### Solution: choosing one of the crystals of three elements by its density

I search 13 crystals of three elements for a density of 11.63 g/cm³, allowing 0.30 g/cm³. One candidate at a time, I compute the density with r2SCAN in VASP 6.6.1.

Known in advance is the mean atomic mass of each candidate, as follows.

| candidate | structure | mean atomic mass (u) |
|---|---|---|
| CoNiSi | half-Heusler | 49 |
| Pt4Bi3Sb5 | R3 | 168 |
| Mg2Co3O5 | Imm2 | 31 |
| B7P2N5 | I-4m2 | 15 |
| GaSnCl5 | Immm | 52 |
| Co3SiSn3 | Cm | 80 |
| Mg3PbB | Pm-3m | 58 |
| Co4Si3Ge | P2_1 | 49 |
| Al2BN3 | P6_3mc | 18 |
| NaAgSe | I4/mmm | 70 |
| HfSi2C3 | Cmc2_1 | 45 |
| VSiGe | F222 | 51 |
| AlCuPt | half-Heusler | 95 |

I choose using a trend from earlier results for crystals of three elements: where the mean atomic mass is higher, the density is mostly higher as well.

I begin with VSiGe and get a density of 6.22 g/cm³. The value is too low, so the next candidate is AlCuPt, with a higher mean atomic mass of 95 u. It yields 10.20 g/cm³. Too low. I move to a higher mean atomic mass and choose Pt4Bi3Sb5 (168 u), which gives 11.63 g/cm³. That matches the target of 11.63 g/cm³ within the tolerance, so I stop here.